Which biaxial strain in the (0001) plane gives MgGeN2 (R-3m) a birefringence of -0.228, within 0.005? Calculations with PBEsol, carried out in the unnamed code, settle this. Runs can be carried out at -2, -1, 0, +1 and +2 %, and at no other setting.

Starting at -2 %, the calculation returns -0.156. The first run used an extreme setting, and its value was too high. Only settings on one side therefore remain. The next run uses -1 %. It gives -0.181. The last two runs define a straight line that meets the target at roughly +0.9 %. The setting +1 % lies closest to this. It gives -0.226. The target of -0.228 is thus met within the tolerance. The search ends after three runs.

All runs discussed so far are collected in the following table, in the order of their execution.

| strain (%) | birefringence, extraordinary less ordinary index |
|---|---|
| -2 | -0.156 |
| -1 | -0.181 |
| 1 | -0.226 |